## Tuning the density of Al3Co2Ag2 (Cm) by strain along [001] under uniaxial stress

Target: a density of 6.648 g/cm³ for Al3Co2Ag2 (Cm), within 0.004 g/cm³. Setting varied: strain along [001] under uniaxial stress. Method: PET-OMat-S in UPET. The data set covers -2, -1, 0, +1 and +2 % and no other settings.

Run 1 is at −1 %. The result is 6.711 g/cm³. The current value is too high. The next setting is +1 %, because stretching a crystal usually lowers its density. The result is 6.664 g/cm³. A linear estimate from the last two runs gives about +1.7 %. We run at the nearest setting, +2 %, and get 6.646 g/cm³. This is close enough to 6.648 g/cm³. The search is complete.

All runs from this search are listed below in the order they were made.

```
strain (%)  density (g/cm³)
−1                    6.711
1                     6.664
2                     6.646
```